### A target band gap among crystals of three elements

I wanted one of 10 crystals of three elements with a band gap of 4.2 eV, within 0.2 eV. The candidates were calculated one by one with revPBE in Quantum ESPRESSO 7.5.

For each candidate, the formation energy is already available from earlier calculations:

```
candidate	formation energy (eV/atom)
LiInS2 (I-42d)	-0.92
Si2GeC (P-4m2)	0.32
LuYO3 (P3m1)	-3.40
TiTaCu2 (Pmmm)	0.04
Al5InN6 (R32)	-0.81
WSi3C4 (P-43m)	0.24
MgSiN2 (R-3m)	-0.74
LiInSe2 (I-42d)	-0.86
Co2PI (P-6m2)	0.15
ZrHfC2 (P4/mmm)	-0.95
```

For crystals of three elements, earlier results suggest that those with a higher formation energy mostly have a smaller band gap. That helps narrow down which candidate to try.

1. WSi3C4 comes first, at 0.0 eV.
2. The value falls short, so the search moves to a lower formation energy. LuYO3, with -3.40 eV/atom, comes out at 4.4 eV.

It's within the tolerance, so this is the one. Total: two runs.